Out of 15 crystals that contain nickel, I looked for one with a formation energy of -0.3180 eV/atom, within 0.0400 eV/atom. Each candidate was calculated in turn using PBEsol in GPAW.

The following table lists the known mean atomic mass of each candidate.

| candidate | mean atomic mass (u) |
|---|---|
| CoNiSiGe (Pmc2_1) | 55 |
| MnCoNi3Pt3 (P4mm) | 109 |
| NiIr (P4/mmm) | 125 |
| TlNi2S2 (I4/mmm) | 77 |
| Fe3Ni2 (Immm) | 57 |
| MnFeNi6 (P4/mmm) | 58 |
| Al2Ni (I4/mmm) | 38 |
| Mn2NiPt (Cmmm) | 91 |
| Al2Ni7Ge2 (P-6m2) | 55 |
| NiRhAs (P4/nmm) | 79 |
| AlNiCu2 (P4/mmm) | 53 |
| Co2NiIrGe4 (Pm) | 82 |
| Ni2CuIr3 (P3m1) | 126 |
| NiAg2GeO4 (Pmm2) | 51 |
| Ti2NiCN2 (P3m1) | 32 |

In earlier results for crystals that contain nickel, the mean atomic mass and the formation energy mostly rise together, with a higher mean atomic mass going with a higher formation energy, and this guided the choice.

1. I began with Ni2CuIr3, which gives 0.1204 eV/atom.
2. As this is too high, a crystal with a lower mean atomic mass was needed, and Co2NiIrGe4, at 82 u, gives -0.3226 eV/atom.

This is close enough to -0.3180 eV/atom to meet the tolerance, so this crystal is the one that was wanted.